At which pressure does the density of Ba2Zr6BCl17 (I4/m) reach 3.912 g/cm³, within 0.010 g/cm³? Calculations with PBEsol in Quantum ESPRESSO 7.5 are used to answer this. Calculations are available at 0, 0.5, 1 and 1.5 GPa and at no other settings.

We begin at 1 GPa, where the calculation yields 3.837 g/cm³. So far the result is too low. It is known that pressure raises the density, and this points the search toward 1.5 GPa. The value there is 3.909 g/cm³. That is close enough to the target of 3.912 g/cm³, so no further run is needed.